To identify a crystal with a volume per atom of 21.56 Å³ (tolerance 0.40 Å³) among 11 crystals that contain tellurium, candidates were calculated sequentially with PBEsol in VASP. Candidates and their known mean atomic masses:

```
candidate           mean atomic mass (u)
SnPb4TeS4 (Cm)                       120
PtTeS (Cm)                           118
SmBiTe (P4/nmm)                      162
Cs2TeSeO8 (I-4m2)                     50
Ge3TeSeS (I4mm)                       76
Hf4TeSe7 (Cm)                        116
Mg2Zn6TeSeS6 (Cm)                     52
Mg3HgTe2Se2 (Pmmm)                    86
Mg6WTeO12 (R-3)                       32
Cd2TeSe (F-43m)                      108
InCdBiTe (R3m)                       141
```

The selection uses a trend from earlier results for crystals that contain tellurium: where the mean atomic mass is higher, the volume per atom is mostly larger. Starting with InCdBiTe, the result is 36.15 Å³. Since the value is above the target, Mg2Zn6TeSeS6 is chosen next for its lower mean atomic mass of 52 u. It yields 21.41 Å³. With this result the target of 21.56 Å³ is met. This is the crystal sought.